Share of Se replaced by S needed to reach a target formation energy in Ti2TeSe3 (P3m1)

For Ti2TeSe3 (P3m1), the question is which share of Se replaced by S gives a formation energy of −1.050 eV/atom, within 0.010 eV/atom. Calculations with PBE+D3(BJ), run in GPAW 26.7.0, are used to answer it. The runs were limited to 0, 33.3, 66.7 and 100 %, and any answer has to be chosen from among these settings.

The first run, at 0 %, gives −0.892 eV/atom. The search began at one boundary of the settings, where the value proved too high. Moving to the only side left, it tries 33.3 % and finds −0.963 eV/atom.

From the last two runs, a linear estimate places the target at roughly 74 %. The next run is at 66.7 %, the closest available setting, and yields −1.052 eV/atom. Since this lies within the tolerance, the search is finished.